**A target mean nearest-neighbour distance among crystals that contain vanadium**

I wanted to find which of 12 crystals that contain vanadium has a mean nearest-neighbour distance of 2.4783 Å, within 0.0300 Å, calculating the mean nearest-neighbour distance for one candidate at a time with PBEsol in Quantum ESPRESSO 7.5. The candidates and their known mean atomic mass are as follows.

| candidate | structure | mean atomic mass (u) |
|---|---|---|
| VInO4 | Cmmm | 38 |
| V3W2MoSi3 | I4mm | 78 |
| Li2VMn3O8 | R-3m | 26 |
| MgVSe2 | C2/m | 58 |
| V3Fe | Fm-3m | 52 |
| La2VAlO6 | P4/mmm | 45 |
| TaVS5 | P2_1/m | 56 |
| HfV3 | Cmmm | 83 |
| ZrV2 | cubic Laves | 64 |
| TaVN2 | P-6m2 | 65 |
| NbVO4 | Imm2 | 35 |
| Ti7V | P-6m2 | 48 |

To choose among the candidates, I rely on earlier results for crystals that contain vanadium, which show that those with a higher mean atomic mass mostly have a larger mean nearest-neighbour distance.

I began with MgVSe2, whose mean nearest-neighbour distance I calculated as 2.6307 Å.

Since the value exceeds the target, I took V3Fe, whose mean atomic mass is lower at 52 u. The result was 2.4918 Å.

This crystal is the one I was looking for.